## Searching crystals of space group Pm for a crystal with a wanted band gap

This search covers 16 crystals of space group Pm and targets a band gap of 1.54 eV within 0.10 eV. The band gap is calculated for each candidate in turn, with revPBE in GPAW. All structures had been relaxed with PBEsol before these calculations. The mean atomic mass is already known for each candidate and is listed below.

| candidate | mean atomic mass (u) |
|---|---|
| In2B2AsPN2 | 48 |
| VMnBi2Br2 | 114 |
| BaCaHf2O6 | 63 |
| Ta2NbVO10 | 48 |
| Ge3Sn3N8 | 49 |
| Zn8Cd2TeSeS8 | 61 |
| Hf3Si2GeN8 | 55 |
| TaNi3Si3Ge | 64 |
| CoNi3Si2Ge2 | 55 |
| Ge2SeSO6 | 35 |
| AlGa6InN8 | 42 |
| TiCoNi2Ge4 | 64 |
| Nb3NiSi4 | 56 |
| BaCaZr2O6 | 46 |
| ScAl2InN4 | 34 |
| BaCaTi2O6 | 37 |

In earlier results for crystals of space group Pm, candidates with a higher mean atomic mass were mostly those with a smaller band gap. This informs which one we try next. The first candidate is Ge3Sn3N8, with a band gap of 0.78 eV. The result is below the target. Next is BaCaTi2O6, with a lower mean atomic mass of 37 u, giving 2.09 eV. Drawing a straight line through the latest two results gives a mean atomic mass of about 42 u. We calculate AlGa6InN8 (42 u) and obtain 1.59 eV. With this result the crystal meets the target of 1.54 eV, and we stop after three runs.